# Strain along [001] under uniaxial stress needed to reach a target mean nearest-neighbour distance in TaNbCN (P4/mmm)

At which strain along [001] under uniaxial stress does the mean nearest-neighbour distance of TaNbCN (P4/mmm) reach 2.2013 Å, within 0.0008 Å? This is answered here by calculations with SCAN in VASP 6.6.1. For this question, results exist at 0, +1.5, +3 and +4.5 % only.

The search starts at 0 %, and the value there is 2.2178 Å. The search began at one boundary of the settings, where the value proved too high. Moving to the only side left, it tries +1.5 % and finds 2.2120 Å. A linear estimate from the last two results puts the target near +4.3 %. We run the closest available setting, +4.5 %, and obtain 2.2018 Å. Since this lies within the tolerance, the search is finished.